Selecting one of the crystals that contain oxygen by its maximum zone-centre phonon frequency without LO shift

The maximum zone-centre phonon frequency without LO shift is to be calculated with MACE-MPA-0+D3(BJ) in MACE 0.3.16, one crystal at a time, until one of 11 crystals that contain oxygen is found with a value of 1067 cm⁻¹, within 20 cm⁻¹. The table below summarises the mean nearest-neighbour distance for each candidate, taken from earlier calculations.

```
candidate,mean nearest-neighbour distance (Å)
Y2GaInO6 (R3),2.09
Sc2ZnSnO6 (P-6m2),2.02
TiSiO4 (P6_3mc),1.65
ZnCdGeO4 (Pmma),1.96
LuAgSeO (I4_1md),2.30
La2CrFeO6 (R-3),2.08
Ce2AlGaO6 (R-3),2.01
Si2SnCO8 (P3m1),1.54
ScGa2InO6 (R3),1.97
ZrTeO4 (Cmmm),2.14
Ce2CdSnO6 (R3),2.26
```

Earlier results for crystals that contain oxygen show that those with a larger mean nearest-neighbour distance mostly have a lower maximum zone-centre phonon frequency without LO shift. This guides the choice of the next candidate. Starting with Ce2CdSnO6, the calculated maximum zone-centre phonon frequency without LO shift is 595 cm⁻¹. The result lies below the target, which points to a smaller mean nearest-neighbour distance. The next candidate is TiSiO4, with 1.65 Å, and it gives 1076 cm⁻¹. With this the search is complete. This crystal meets the target of 1067 cm⁻¹ within the tolerance.